From 9 crystals of space group Immm, a crystal with a mean nearest-neighbour distance of 2.5799 Å, within 0.0200 Å, was sought. Each candidate was calculated individually with PBEsol in VASP. The table below lists the mean atomic mass, known in advance for each candidate.

| candidate | mean atomic mass (u) |
|---|---|
| MgZn2Se3 | 65.33 |
| Al8Ru3Os | 59.11 |
| Zr3Hf2N5 | 70.07 |
| Sr2PdO3 | 54.94 |
| Pd2Mo | 102.93 |
| Ge2SnTe3 | 107.80 |
| Ni2Mo | 71.11 |
| Co2PdSi6 | 43.64 |
| Sc5In2N7 | 39.46 |

Candidates were selected using the trend found earlier for crystals of space group Immm: a higher mean atomic mass mostly came with a larger mean nearest-neighbour distance.

The first candidate was MgZn2Se3, for which the mean nearest-neighbour distance came out as 2.6341 Å. The value was above the target. A crystal with a lower mean atomic mass, Al8Ru3Os at 59.11 u, was calculated next and yielded 2.5845 Å. With this result, the crystal that was looked for had been found.